Task: set the pressure so that the volume per atom of Ba2ZrTiSe6 (Pmm2) is 25.59 Å³, within 0.10 Å³. Method: PBE. Program: Quantum ESPRESSO. Runs are possible only at 0, 1.5, 3 and 6 GPa.

Start at 0 GPa. The run gives 27.96 Å³. The value is too high. We know that pressure lowers the volume per atom. So we move to 1.5 GPa. The result is 27.23 Å³.

A straight line through the last two runs reaches the target at about 4.9 GPa. The nearest available setting is 6 GPa. It gives 25.55 Å³. The result is close enough to the target. No further run is needed.